Calculations in MACE with MACE-MPA-0+D3(BJ) give the mean nearest-neighbour distance of one candidate at a time. The search covers 9 crystals that contain zinc. The target is 1.937 Å, within 0.030 Å.

The mean atomic mass of each candidate is already known:

<table>
<tr><th>candidate</th><th>structure</th><th>mean atomic mass (u)</th></tr>
<tr><td>Zn3Cd5Te8</td><td>Cm</td><td>111.2</td></tr>
<tr><td>ZnGa2O4</td><td>spinel</td><td>38.4</td></tr>
<tr><td>Zn3Sn5O8</td><td>P4mm</td><td>57.4</td></tr>
<tr><td>Mg3Zn2Be3S8</td><td>C2/m</td><td>30.4</td></tr>
<tr><td>MgZnCdTe3</td><td>P3m1</td><td>97.5</td></tr>
<tr><td>MgZn5O6</td><td>R3</td><td>37.3</td></tr>
<tr><td>Na2ZnGeO4</td><td>C222_1</td><td>31.0</td></tr>
<tr><td>Mg3Zn4CdO8</td><td>Pm</td><td>35.9</td></tr>
<tr><td>Zn2GeP2Cl2</td><td>C2</td><td>48.0</td></tr>
</table>

Among crystals that contain zinc, a higher mean atomic mass mostly goes with a larger mean nearest-neighbour distance. Earlier results show this. We use it to pick the next candidate.

Candidate one is ZnGa2O4. Its calculated mean nearest-neighbour distance is 1.994 Å. Too high. We move to a lower mean atomic mass and pick Na2ZnGeO4 (31.0 u). The result is 1.921 Å. This is close enough to 1.937 Å. The answer is Na2ZnGeO4, with 1.921 Å, after two runs.